Which pressure gives V (bcc) a density of states near the Fermi level of 1.700 states/eV per atom, within 0.004 states/eV per atom? Each run is a PBEsol calculation in Quantum ESPRESSO. Runs are limited to 0, 2.5, 5, 7.5 and 10 GPa.

The first run, at 10 GPa, gives 1.617 states/eV per atom. With the first run at one end of the range and its value too low, there is only one direction left to search. 7.5 GPa comes next and yields 1.636 states/eV per atom. On a straight line through the last two runs, the target falls at about −0.9 GPa. The run at 0 GPa, closest to that, gives 1.702 states/eV per atom. This is within the tolerance, so the search ends.